Screening crystals of space group P-6m2 that contain sulfur for a target formation energy

Which of 12 crystals of space group P-6m2 that contain sulfur has a formation energy of −0.85 eV/atom, to within 0.03 eV/atom? To answer this, candidates are calculated one after another with rev-vdW-DF2, using VASP 6.6.1. The mean nearest-neighbour distance of each candidate is known from earlier calculations and is listed below.

```
candidate  mean nearest-neighbour distance (Å)
NbMoS4                                  2.4427
HgSnS2                                  2.5731
ReMoTe2S2                               2.5661
Mn2SeSO                                 2.2375
VMoSe2S2                                2.4493
CdSnS2                                  2.5590
ZnSnS2                                  2.4281
W2Se3S                                  2.5143
NbWS4                                   2.4452
CdHgS2                                  2.4942
In4Se3S                                 2.6405
HfMoTe2S2                               2.6898
```

Within crystals of space group P-6m2 that contain sulfur, earlier results suggest that the formation energy is mostly higher where the mean nearest-neighbour distance is larger. The candidates are chosen with this in mind. The first candidate is HfMoTe2S2, whose formation energy comes out as −0.68 eV/atom. Since the value exceeds the target, the next candidate was chosen with a smaller mean nearest-neighbour distance. This is In4Se3S, at 2.6405 Å, and the result was −0.51 eV/atom. The outcome for In4Se3S departs from the rule of thumb, as it moved away from the target. This shows that mean nearest-neighbour distance alone does not decide the matter. The search goes on. As the value is too high, the search moved to a smaller mean nearest-neighbour distance, taking W2Se3S (2.5143 Å). The outcome was −0.65 eV/atom. Because the result is too high, a candidate with a smaller mean nearest-neighbour distance followed, namely NbMoS4 with 2.4427 Å. The calculated value is −1.11 eV/atom. Joining the last two results by a straight line gives a mean nearest-neighbour distance of about 2.4832 Å for the target. Among those left, CdHgS2 (2.4942 Å) is nearest, and its result was −0.22 eV/atom. A straight line through the last two results places the target at a mean nearest-neighbour distance of about 2.4577 Å. Of the remaining candidates, VMoSe2S2 comes nearest, at 2.4493 Å, and it gave −0.85 eV/atom. This crystal meets the requirement, and the search is accordingly closed.